Which of these 9 crystals of space group P-3m1 that contain nitrogen has an elastic constant C44 of 152.0 GPa, within 4.0 GPa? I calculated the elastic constant C44 one candidate at a time with SevenNet-l3i5 in SevenNet. Here is the formation energy for each candidate, taken from earlier calculations.

```
candidate   formation energy (eV/atom)
HfWN2                            -0.76
TaNbN2                           -0.96
Zr3HfTi2N6                       -1.71
Hf4Al2CN                         -0.92
Hf2CrN3                          -1.33
CrMo3N4                          -0.46
TiMoN2                           -0.97
HfMoN2                           -0.89
TaAlN2                           -1.01
```

Guide for the choice: in earlier results for crystals of space group P-3m1 that contain nitrogen, those with a higher formation energy mostly have a lower elastic constant C44. The first run is for HfMoN2: 91.2 GPa. Too low. Going to a lower formation energy, I picked Hf2CrN3 (-1.33 eV/atom), which gives 119.7 GPa. The result is below the target, so the next candidate should have a lower formation energy. Zr3HfTi2N6 has -1.71 eV/atom and comes out at 151.0 GPa. This crystal fits the target of 152.0 GPa. The search ends here.